# Adjusting the biaxial strain in the (0001) plane to set the Fermi velocity of CuPt (R-3m)

For CuPt (R-3m), the question is which biaxial strain in the (0001) plane brings the Fermi velocity to 7.620 ×10⁵ m/s, within 0.030 ×10⁵ m/s. Runs with PBEsol in FLEUR settle it. The crystal structures had been relaxed beforehand with another method, r2SCAN. For this question the available settings are -1, -0.5, 0, +0.5 and +1 %, and the answer must be drawn from among them.

Starting at 0 %, we find 7.279 ×10⁵ m/s. The value is too low. Since one run alone does not show which way to go, we make a second at +0.5 %, which gives 7.101 ×10⁵ m/s. The last two runs, joined by a straight line, point to roughly -0.96 %. At -1 %, the nearest available setting, the result is 7.602 ×10⁵ m/s. This is close enough to the target, and no further run is needed.